This section searches 9 crystals that contain boron for one with a shear modulus of 57 GPa to within 4 GPa, calculating the shear modulus of each candidate in turn with MACE-MPA-0 in MACE. Values of the volume per atom from earlier calculations are given for each candidate in the table below.

```
candidate            volume per atom (Å³)
ReTcB4 (C2/m)                       9.052
Nb2BAs (P6_3/mmc)                  14.819
ScVIr6B (F-43m)                    14.010
B2CS (I-42d)                        9.248
ScInB2O6 (R32)                     10.595
AlB2PN2 (I-4m2)                     9.304
BaSrLi8B4O12 (Cmmm)                11.537
B7Sb3P4 (R3m)                      14.621
InBAsP (Pm)                        19.473
```

In earlier results for crystals that contain boron, volume per atom and shear modulus mostly move in opposite directions, with a larger volume per atom corresponding to a lower shear modulus. Candidates are chosen accordingly.

Starting with ReTcB4 gives 213 GPa. The value is above the target. The next candidate, InBAsP, has a larger volume per atom (19.473 Å³) and gives 23 GPa. The value is below the target. The next candidate, B7Sb3P4, has a smaller volume per atom (14.621 Å³) and gives 59 GPa. The search is complete after three runs: B7Sb3P4 gives 59 GPa.